**Finding the biaxial strain in the (001) plane at which In2AsP (P-4m2) reaches a target density**

Which biaxial strain in the (001) plane gives In2AsP (P-4m2) a density of 5.10 g/cm³, within 0.01 g/cm³? Runs with PBEsol in VASP are carried out until this is settled. Runs are available at -1.2, 0, +1.2 and +2.4 % and at no other settings.

We begin at 0 % and obtain 5.20 g/cm³.

Because the current value is too high and stretching a crystal usually lowers its density, the setting is moved accordingly. The run at +2.4 % gives 5.10 g/cm³.

The result falls within the tolerance, and the search stops after two runs.